# Thickness of a film with (110) faces required for a target ionisation energy in NaCl (rock salt)

Calculations with PBE, carried out in Quantum ESPRESSO 7.5, were used to determine the thickness of a film with (110) faces at which the ionisation energy of NaCl (rock salt) equals 6.281 eV within 0.006 eV. The search is restricted to the computed settings, namely 4, 8.1, 12.1 and 16.1 Å.

The search begins at 4 Å, where the result is 6.551 eV. The search began at the end of the range of settings. That result exceeded the target, which leaves settings in only one direction. Accordingly, 12.1 Å followed, with a result of 6.294 eV. Moving further in the same direction, the next run is made at 16.1 Å. It gives 6.279 eV. This value lies within the tolerance of the target, and the search stops after three runs.

The runs described above are listed in the table below in the order in which they were carried out.

\begin{tabular}{lr}
\hline
thickness (Å) & ionisation energy (eV) \\
\hline
4 & 6.551 \\
12.1 & 6.294 \\
16.1 & 6.279 \\
\hline
\end{tabular}